The search covers 10 crystals that contain lithium, with the goal of a formation energy of -1.34 eV/atom within 0.09 eV/atom. One candidate at a time is calculated with PBE+rVV10L, run in VASP. The mean nearest-neighbour distance of each candidate is already known from earlier calculations and is listed in the table below.

| candidate | structure | mean nearest-neighbour distance (Å) |
|---|---|---|
| CaLi4CdSi2 | R-3m | 2.703 |
| Li2TiCu2S4 | Cm | 2.315 |
| LiNbO3 | R-3c | 1.975 |
| CaLi4CdGe2 | R-3m | 2.728 |
| LiTaO3 | R-3c | 1.976 |
| Li2TiCu2S4 | I-42m | 2.323 |
| Li4TiS4 | I-42m | 2.354 |
| CaLi4CdSn2 | R-3m | 2.847 |
| LiBiO3 | R-3c | 1.958 |
| Li2MnCoP2 | P-4m2 | 2.345 |

Previous work on crystals that contain lithium indicates that a larger mean nearest-neighbour distance usually accompanies a higher formation energy. This relation helps decide which candidate to try next. We begin with CaLi4CdSn2, for which the calculation gives -0.40 eV/atom. The value is above the target. The next candidate therefore has a smaller mean nearest-neighbour distance: Li4TiS4, at 2.354 Å, gives -1.37 eV/atom. The result falls within the tolerance, so this crystal is the one sought, found after two runs.